The task is to find the biaxial strain in the (0001) plane at which InAs (wurtzite) has a density of 5.62 g/cm³, to within 0.01 g/cm³. I use PBEsol in VASP 6.6.1 for the runs. Only the following settings can be used for a run: -0.5, 0, +0.5 and +1 %.

The run at +0.5 % comes first and gives 5.54 g/cm³. So far the result has been too low. Stretching a crystal usually lowers its density, which is why I chose 0 % for the next run. The result was 5.58 g/cm³. A linear estimate from the last two runs puts the target near -0.50 %, so I run at -0.5 %, the closest setting available. It gives 5.62 g/cm³. The value is within the tolerance, which completes the search in three runs.